## Determination of the pressure at which Ca2TaAlO6 (I4/m) reaches a specified band gap

The following runs, performed with r2SCAN in VASP, seek the pressure that brings the band gap of Ca2TaAlO6 (I4/m) to 4.74 eV, with a tolerance of 0.01 eV. The structural parameters on which these values rest were obtained in an earlier relaxation with LDA. Calculations are available only at the following settings: 0, 4, 8, 12 and 16 GPa.

The first run, at 16 GPa, gives 4.81 eV.

At the extreme setting used first, the value was too high. This leaves only the settings on one side to be tried. The run at 12 GPa gives 4.76 eV.

The change went the right way but fell short of the target. The setting is therefore moved further, to 4 GPa, where the result is 4.66 eV.

Since the target falls between the values obtained at 4 GPa and 12 GPa, an intermediate setting, 8 GPa, is tried next. The result is 4.71 eV.

No available setting meets the tolerance. The target of 4.74 eV lies between the results for the neighbouring settings 8 GPa and 12 GPa, but neither is close enough. The closer of the two is 12 GPa, with 4.76 eV. Linear interpolation between the two results reaches the target at about 10.4 GPa.